The search described here concerns the biaxial strain in the (001) plane at which the volume per atom of TaNbAs2 (Imm2) attains 16.914 Å³, allowing a deviation of 0.040 Å³. It relies on calculations with PBEsol, run in GPAW. The set of permitted settings comprises -2.4, -1.2, 0, +1.2 and +2.4 % and nothing beyond these.

The first run, at 0 %, gives 17.117 Å³. It is known that stretching a crystal usually gives it more volume. As the value at this stage is too high, the search proceeds to -1.2 %, which gives 16.929 Å³. With 16.929 Å³ at -1.2 %, the target is reached. The search thus concluded after two runs.